MnCo2Pb (Heusler): finding the share of Pb replaced by Sb that gives the wanted lattice parameter a

For MnCo2Pb (Heusler), which share of Pb replaced by Sb gives a lattice parameter a of 5.93 Å? A result within 0.01 Å counts. We find out with PBEsol in VASP. Only a fixed set of settings can be run: 0, 25, 50, 75 and 100 %.

The first try is at 50 %, and it gives 5.97 Å. This is above the target. One point alone shows no direction, so we add a run at 100 %. It gives 5.93 Å. Good, that is within the tolerance. No more runs are needed.